On the strain along [010] under uniaxial stress at which ScInN2 (Cm) attains a set minimum direct gap

For ScInN2 (Cm), the strain along [010] under uniaxial stress is varied until the minimum direct gap equals 1.376 eV within 0.006 eV. All runs use PBE in VASP. Only the settings -2.25, -1.5, -0.75 and 0 % can be used for runs.

The first run is made at 0 %. Result: 1.453 eV.
The result from the first run, made at one end of the settings, is too high. The search is thus confined to one side, and -0.75 % follows. The value obtained is 1.430 eV.
The last two runs, joined by a straight line, point to about -2.51 %. At -2.25 %, the nearest available, 1.325 eV is obtained.
A straight line through the last two runs reaches the target at about -1.52 %. The nearest available setting, -1.5 %, gives 1.379 eV.
With this, the target of 1.376 eV is matched within the tolerance. The search ends here.